Which of these 11 crystals that contain lanthanum has a formation energy of -3.0969 eV/atom, within 0.1000 eV/atom? We calculate the formation energy for one candidate at a time, using PBEsol in CP2K. Earlier calculations give us the mean nearest-neighbour distance of every candidate, listed here:

```
candidate     structure  mean nearest-neighbour distance (Å)
LaLu3Y2O9            Cm                                 2.22
LaLu2YO6             Pm                                 2.22
NaLaSn2O6         I-42m                                 2.17
LaCdGe            P-6m2                                 2.87
LaRhGe3            I4mm                                 2.59
LaMn2Ir2As12       C2/m                                 2.43
Ca3La3Cd2          R-3m                                 3.53
LaVO4          I4_1/amd                                 1.84
LaInGe            P-6m2                                 2.90
LaScAl4           F-43m                                 2.94
LaScTa2O8            Cm                                 1.97
```

To choose well, we use what earlier results show for crystals that contain lanthanum, namely that a larger mean nearest-neighbour distance mostly comes with a higher formation energy. We begin with LaScAl4, and the result is -0.4407 eV/atom. The value is above the target. We move to a smaller mean nearest-neighbour distance and pick LaVO4, with 1.84 Å, which gives -3.0533 eV/atom. This is the one we were after, with the target of -3.0969 eV/atom met, and the search ends after two runs.